We searched 9 crystals that contain zinc for an elastic constant C33 of 86.41 GPa within 4.00 GPa, calculating one candidate at a time with MACE-MPA-0 in MACE 0.3.16.

Each candidate's formation energy, from earlier calculations:

```
candidate   structure  formation energy (eV/atom)
MgZn3O4          P3m1                      -1.871
Mg4ZnS5          I4/m                      -1.241
MgHfZnSiO6         R3                      -2.760
Zn2In2O5     P6_3/mmc                      -1.587
ZnCd4O5          I4/m                      -1.185
Zn2TeSe          P3m1                      -0.585
ZnCd2Ag4Pd       R-3m                      -0.085
ZnBeSn2As4      I-42m                      -0.185
Mg2ZnS3          P3m1                      -1.205
```

Following earlier results for crystals that contain zinc, in which a higher formation energy mostly came with a lower elastic constant C33, the choice is made accordingly. For Mg4ZnS5, the first candidate, the result is 128.63 GPa. Above the target, hence Zn2TeSe next, whose formation energy of -0.585 eV/atom is higher. Result: 95.41 GPa. A straight line through the last two results puts the target at a formation energy of about -0.407 eV/atom. Closest among those left is ZnBeSn2As4 (-0.185 eV/atom), which gives 88.54 GPa. This lies close enough to the target of 86.41 GPa, which makes this crystal the answer.